Finding the biaxial strain in the (001) plane that gives AlGaAsP (Pmm2) a chosen density

We seek the biaxial strain in the (001) plane at which AlGaAsP (Pmm2) has a density of 3.88 g/cm³, to within 0.01 g/cm³, and determine it with GFN1-xTB calculations in tblite 0.8.0. We are restricted to the settings -3, -2, -1 and 0 %, since these are the only ones for which calculations can be run.

We begin at 0 % and obtain 3.79 g/cm³. It helps here to recall that stretching a crystal usually lowers its density. The value obtained so far is too low, so the next run uses -1 %, on the side this indicates, and yields 3.82 g/cm³. A straight line through the last two runs reaches the target at about -3.0 %. The nearest setting available is -3 %, which gives 3.91 g/cm³. Drawing a straight line through the last two results, we expect the target at about -2.3 %. The closest setting we can use is -2 %. It gives 3.86 g/cm³. No available setting reaches 3.88 g/cm³ within the tolerance. The target lies between the results for the neighbouring settings -3 % and -2 %, but neither result is close enough. The closer of the two is -2 %, with 3.86 g/cm³. A straight line between the two results reaches the target at about -2.4 %.